**Biaxial strain in the (001) plane needed for a given density in BaCaTi2O6 (P4/mmm)**

For BaCaTi2O6 (P4/mmm), the aim is to locate the biaxial strain in the (001) plane at which the density equals 5.01 g/cm³ within 0.01 g/cm³. The runs below were done with PBEsol in VASP 6.6.1. Calculations for this entry are available only at -0.75, 0, +0.75 and +1.5 %.

At 0 %, the starting point, the calculation yields 5.11 g/cm³. The value so far is too high, and since stretching a crystal usually lowers its density, the next setting to try is +0.75 %, which gives 5.06 g/cm³.

A straight line through the last two runs reaches the target at about +1.50 %. The nearest available setting is +1.5 %, which gives 5.00 g/cm³. The result lies within the allowed deviation from the target, so the search ends after three runs.